We now use the unnamed code and r2SCAN to find out at what biaxial strain in the (100) plane the minimum direct gap of Sr2HfTiO6 (Amm2) comes to 3.483 eV, allowing a tolerance of 0.070 eV. Only the following settings are available for the runs: -3, -1.5, 0, +1.5 and +3 %.

The first run, at -1.5 %, gives 3.081 eV.

Too low, then. One run alone does not show the direction, so we also run at 0 %, which gives 3.439 eV.

That falls within the tolerance, and the search is complete.